Among 12 crystals that contain zirconium, we look for an effective electron mass of 0.64 mₑ. A deviation of up to 0.04 mₑ is accepted. Candidates are calculated one by one with PBEsol, using VASP.

Here is the minimum direct gap for each candidate, taken from earlier calculations.

```
candidate   structure  minimum direct gap (eV)
ZrSnS4            I-4                     1.51
ZrHf2Pb3O9       P4mm                     2.60
ZrHfPb3O7        I4mm                     1.84
Zr2HfSiO8        Amm2                     3.53
SrZr2PbS6        Pmm2                     0.68
Sc2ZrPbO6      P4/mmm                     1.08
BaZrAl2O6        Imm2                     3.26
Zr2SiSnO8        Amm2                     1.79
NaZr2BiO6      P4/mmm                     2.37
Zr2HfTiO8       I-42m                     3.54
BaZrAl2O6      P2_1/m                     2.63
ZrSiSe4      I4_1/amd                     0.92
```

Among crystals that contain zirconium, earlier results link minimum direct gap and effective electron mass: those with a larger minimum direct gap mostly have a larger effective electron mass. This helps us pick. The first candidate is ZrHf2Pb3O9. Its effective electron mass comes out at 0.32 mₑ. Too low. We move to a larger minimum direct gap and pick BaZrAl2O6 (Imm2), whose minimum direct gap is 3.26 eV. This gives 1.44 mₑ. From a straight line through the two most recent points, a minimum direct gap of about 2.79 eV is expected to meet the target. Among those left, BaZrAl2O6 (P2_1/m) (2.63 eV) is nearest, and its result is 0.66 mₑ. That matches the target. The search stops here.